We look for the biaxial strain in the (001) plane at which the effective hole mass of Mo2Se3S (Pmn2_1) reaches 1.001 mₑ within 0.010 mₑ, and answer this with r2SCAN+D3(BJ) calculations in VASP. Calculations are possible at -2.4, -1.6, -0.8 and 0 % and at no intermediate or further settings.

We start at 0 % and obtain 0.864 mₑ. A first result below the target at the outermost setting leaves only one direction open. The search therefore turns to -1.6 % and finds 0.977 mₑ.

The direction is right, but the step is too short. At -2.4 %, further along, the result is 1.040 mₑ. Since -2.4 % and -1.6 % are adjacent settings whose results lie on either side of 1.001 mₑ, and neither lies within the tolerance, the search stops here. It reports -1.6 % as the closest, with 0.977 mₑ, and estimates from a straight line that the target corresponds to about -1.90 %.